We want the biaxial strain in the (001) plane at which the mean nearest-neighbour distance of TiNbCN (Cm) reaches 2.163 Å, within 0.001 Å, and we find it with PET-MAD-S 1.6 calculations in UPET. We can only run calculations at -1.5, -0.75, 0, +0.75 and +1.5 %, so those are the settings we have to work with.

Our first try is at −0.75 %, and it comes out at 2.142 Å. Right now we are too low. Here the physics helps: stretching a crystal usually moves its atoms apart. That points us to 0 %, which gives 2.149 Å. A straight line through our last two results says about +1.50 %. We pick +1.5 %, the setting nearest to it, and get 2.163 Å. We are within the tolerance now, so we can stop. In total it takes three runs.